This section finds the pressure at which YAlO3 (cubic perovskite) has a change in volume per atom of -5.63 %, within 0.30 %. The runs use LDA in GPAW. Runs are available only at 5, 10, 15 and 20 GPa.

A first run is made at 20 GPa. The result is -7.14 %. The opening run used the extreme setting at one end. Its result was too low. So the search moves inward to 15 GPa. This gives -5.59 %. With this, the target is reached. Two runs were needed in total. Between the runs, an interpolation gives 15.13 GPa as the setting for exactly -5.63 %.